To establish the biaxial strain in the (001) plane that gives ZrHf2TiO8 (C222) a density of 6.470 g/cm³ (tolerance 0.010 g/cm³), a series of PBEsol calculations was performed with VASP 6.6.1. Runs are available at 0, +1.5, +3 and +4.5 % and at no other settings.

The first run was performed at 0 % and gave 6.507 g/cm³. It is known that stretching a crystal usually lowers its density. With the current value too high, the search moved to +3 %, where the result was 6.367 g/cm³.

The target is enclosed by the results at 0 % and +3 %. The intermediate setting +1.5 % was therefore calculated and returned 6.434 g/cm³. No setting met the tolerance. The target of 6.470 g/cm³ lies between the results for 0 % and +1.5 %, which are neighbouring settings, but neither result is close enough. The nearer of the two is +1.5 %, with 6.434 g/cm³, and linear interpolation between them places the target at about +0.8 %.